Pressure as a means of setting the effective electron mass of Si2SnCO8 (C2)

This study seeks the pressure that brings the effective electron mass of Si2SnCO8 (C2) to 0.61 mₑ, within 0.01 mₑ, by means of PBE calculations with VASP. Runs could be performed exclusively at 0, 2, 4 and 6 GPa, and no intermediate settings were considered.

We begin at 0 GPa, which gives 0.68 mₑ. A result that is too high at the outermost setting leaves only one direction open. The subsequent run therefore used 2 GPa, for which the value was 0.64 mₑ. A linear estimate based on the last two runs places the target near 3.5 GPa. The closest available setting is 4 GPa, which yields 0.61 mₑ. The result agrees with the target of 0.61 mₑ within the tolerance, which concludes the search.